**A target maximum zone-centre phonon frequency without LO shift among crystals of space group C222**

The task is to find a crystal with a maximum zone-centre phonon frequency without LO shift of 433.8 cm⁻¹, within 20.0 cm⁻¹, among 10 crystals of space group C222. Each candidate is calculated separately with r2SCAN in the unnamed code. Previous calculations supply the volume per atom for all candidates. They are listed below.

```
candidate  volume per atom (Å³)
Zr3HfO8                   14.27
Al5InSb6                  30.32
HfSi3O8                    9.83
AlGa5P6                   20.31
In6AsP5                   26.19
HfTi3O8                   12.05
WMo2Si6                   13.31
V2Zn5In                   15.58
V2Zn5Pt                   14.20
Zr2HfTiO8                 13.52
```

Among crystals of space group C222, a larger volume per atom has in earlier results mostly gone together with a lower maximum zone-centre phonon frequency without LO shift. The search draws on this tendency.

We begin with HfTi3O8, which gives 842.9 cm⁻¹.

This is too high, so a crystal with a larger volume per atom comes next. It is AlGa5P6, with a volume per atom of 20.31 Å³, and it gives 448.2 cm⁻¹.

The tolerance is satisfied. The search ends with this crystal.